For GaAlSb2 (P3m1), the density is to reach 4.739 g/cm³, within 0.010 g/cm³. The biaxial strain in the (11-20) plane needed for this is found with PBEsol calculations in VASP 6.6.1. Values can be obtained at -1, 0, +1 and +2 %, but not in between.

Starting at 0 %, the value is 4.881 g/cm³.

So far the value is too high. It is known that stretching a crystal usually lowers its density. The search therefore moves to +2 %, which gives 4.745 g/cm³.

This meets the target of 4.739 g/cm³ within the tolerance. The search is complete.